Finding the share of As replaced by Sb at which AlInAsP (Pmm2) reaches a set lattice parameter c

Calculations with PBE in VASP 6.6.1 determine at which share of As replaced by Sb the lattice parameter c of AlInAsP (Pmm2) reaches 5.9044 Å, to within 0.0070 Å. No setting other than 0, 33.3, 66.7 and 100 % can be run.

A first calculation at 0 % returns 5.7934 Å. The opening run, at an extreme setting, gave too low a value. That leaves settings on a single side. Next is 66.7 %, with a result of 5.9090 Å. The result lies close enough to 5.9044 Å, within the tolerance, and the search is complete.